This section describes how I searched 10 crystals that contain tantalum for an effective electron mass of 1.431 mₑ (within 0.050 mₑ), computing the effective electron mass for each candidate in turn with vdW-DF-C09 in SIESTA 5.4.2. Prior to these calculations, the crystal structures were relaxed with PBEsol. The table below gives the band gap of every candidate, taken from earlier calculations.

```
candidate	band gap (eV)
LuTaGe2O6 (Fm-3m)	1.1
YTaGe2O6 (Fm-3m)	1.3
YTaSiGeO8 (I-4)	3.4
CsNaTa2O6 (Amm2)	2.2
Li4TaAlO6 (Amm2)	3.1
TaZnCdN3 (C2/m)	1.1
LuTa4AgO12 (P-1)	2.4
Ta2Zn3CdN6 (C2)	1.5
Ta2ZnCd3N6 (C2/m)	0.9
TaAlGe2O6 (Fm-3m)	2.0
```

I picked the next candidate using a trend seen in earlier results for crystals that contain tantalum, where those with a larger band gap mostly also have a larger effective electron mass.

The effective electron mass of YTaSiGeO8, the first candidate, is 1.853 mₑ. Since the result exceeds the target, the next candidate has a smaller band gap. I took Li4TaAlO6 (3.1 eV) and obtained 1.401 mₑ. With this result, the crystal meets the target value 1.431 mₑ, and no further candidates were needed.